The density of CoRuSi4 (R-3m) is to be brought to 5.78 g/cm³, within 0.03 g/cm³, by choosing the pressure. Calculations use r2SCAN in VASP 6.6.1. Only the settings 0, 5, 10 and 20 GPa are available for calculation.

The search starts at 5 GPa, which gives 5.66 g/cm³. The last result was too low. The relevant physical fact is that pressure raises the density. Accordingly, 20 GPa was chosen next. This run gave 6.02 g/cm³. The last two runs, joined by a straight line, point to about 10.0 GPa. The closest available setting, 10 GPa, gives 5.79 g/cm³. This result matches the target of 5.78 g/cm³ within the tolerance. The search ends here, after three runs.